Which of the crystals that contain lead has the volume per atom we want

Out of 8 crystals that contain lead, which one has a volume per atom of 27.39 Å³, within 0.30 Å³? We calculate volume per atom one candidate at a time with PBEsol+SOC in VASP 6.6.1.

For guidance, this is the known mean atomic mass of each candidate:

```
candidate,structure,mean atomic mass (u)
Pb2SeS,P4/mmm,131
ZnPbTe2,P-4m2,132
Ge3Pb,P-4m2,106
LiRuPb2,Heusler,131
PbTe,rock salt,167
PbSe,rock salt,143
SnPbSe2,R-3m,121
SnPbTe2,R-3m,145
```

Looking at earlier results for crystals that contain lead, we see that a higher mean atomic mass usually comes with a larger volume per atom. That tells us where to look.

The first candidate is ZnPbTe2, which gives 36.04 Å³. Since the result is above the target, we pick Ge3Pb with its lower mean atomic mass of 106 u. That gives 27.39 Å³. Ge3Pb works, with 27.39 Å³. We needed two runs to find it.